The question is which of 12 crystals that contain silicon has a volume per atom of 36.488 Å³, within 0.700 Å³. I calculate the volume per atom for one candidate at a time with PBEsol in VASP. For every candidate I already have the mean atomic mass:

<table>
<tr><th>candidate</th><th>structure</th><th>mean atomic mass (u)</th></tr>
<tr><td>HfSiO4</td><td>I4_1/a</td><td>45.10</td></tr>
<tr><td>Si5Ge2Pb5</td><td>Pmm2</td><td>110.14</td></tr>
<tr><td>NbW2Si5Sn</td><td>Cm</td><td>79.97</td></tr>
<tr><td>Ni3SiSn3</td><td>Cm</td><td>80.04</td></tr>
<tr><td>Zn4SiGeO8</td><td>P3m1</td><td>35.02</td></tr>
<tr><td>CdSiSb2</td><td>P4/mmm</td><td>96.00</td></tr>
<tr><td>Ta3Si4Ge2C5</td><td>Cm</td><td>61.46</td></tr>
<tr><td>Ba2Si</td><td>Pnma</td><td>100.92</td></tr>
<tr><td>CaSiGe</td><td>R3m</td><td>46.93</td></tr>
<tr><td>TiSiO4</td><td>I-4</td><td>23.32</td></tr>
<tr><td>FeRuSiP</td><td>Pm</td><td>53.99</td></tr>
<tr><td>Si4SnC</td><td>P2/c</td><td>40.51</td></tr>
</table>

Among crystals that contain silicon, a higher mean atomic mass has mostly gone with a larger volume per atom in earlier results. I let this guide my choice.

1. My first calculation is for NbW2Si5Sn. It gives 14.684 Å³.
2. Too low. The next candidate has a higher mean atomic mass: Ba2Si (100.92 u). The result is 36.907 Å³.

This crystal is the one I was looking for, so the search ends here.